Matching a required density within a set of crystals of space group I4/mmm

Calculations with r2SCAN in GPAW 26.7.0 were run on one candidate at a time to find which of 8 crystals of space group I4/mmm had a density of 9.29 g/cm³, within 0.30 g/cm³.

For each candidate, the mean atomic mass was known beforehand:

| candidate | mean atomic mass (u) |
|---|---|
| HgBi3 | 207 |
| InO | 65 |
| HfAu2 | 191 |
| ScAl8Cu4 | 40 |
| K2MgCl4 | 35 |
| NbSi2 | 50 |
| VSi2 | 36 |
| Sc2TeO2 | 50 |

For crystals of space group I4/mmm, earlier results indicated that density mostly rose with mean atomic mass, with a higher mean atomic mass giving a higher density. Candidates were chosen accordingly.

For the first candidate, ScAl8Cu4, the calculated density was 4.49 g/cm³. The result was below the target, so the next candidate had a higher mean atomic mass. This was InO (65 u), which gave 5.98 g/cm³. Being too low, the value called for a crystal with a higher mean atomic mass. HfAu2, at 191 u, was chosen and gave 17.14 g/cm³. The search ended without a match. Based on the results so far and the rule that guided the search, the wanted crystal was expected to have a mean atomic mass between 65 u and 191 u, but none of the untried candidates fell in that range. The closest result was that of InO, at 5.98 g/cm³.